## Choice of strain along [001] under uniaxial stress for a set minimum direct gap of Ge4Se3S (Pm)

The question is at which strain along [001] under uniaxial stress the minimum direct gap of Ge4Se3S (Pm) reaches 1.593 eV, within 0.006 eV. Calculations with GLLB-SC in GPAW answer it. The structures used here come from an earlier relaxation with rev-vdW-DF2. Only the settings -1, -0.5, 0, +0.5 and +1 % are available for runs.

At 0 % the result is 1.642 eV. The target is lower. With one run only, the way to go is unclear. The next run is at +0.5 %. It gives 1.613 eV. The last two runs define a straight line. It meets the target at about +0.84 %. At +1 %, the nearest setting, the value is 1.596 eV. This lies within the tolerance, and the search ends.